The task is to find the strain along [010] under uniaxial stress that gives ZnSnO3 (C2/m) a minimum direct gap of 0.78 eV, to within 0.01 eV. The runs use PBEsol in Quantum ESPRESSO. Calculations are available only at the following settings: 0, +1.2, +2.4 and +3.6 %.

We start at 0 % and obtain 0.86 eV. Starting at an extreme setting gave a value above the target. The remaining candidates therefore all lie on one side, and +1.2 % is tried next. The result is 0.82 eV. Drawing a straight line through the last two results puts the target near +2.4 %. At the nearest setting, +2.4 %, the result is 0.78 eV. That falls within the tolerance, which ends the search. It took three runs in total.

The following table summarises each of these runs in the order in which they were made.

| strain (%) | minimum direct gap (eV) |
|---|---|
| 0 | 0.86 |
| 1.2 | 0.82 |
| 2.4 | 0.78 |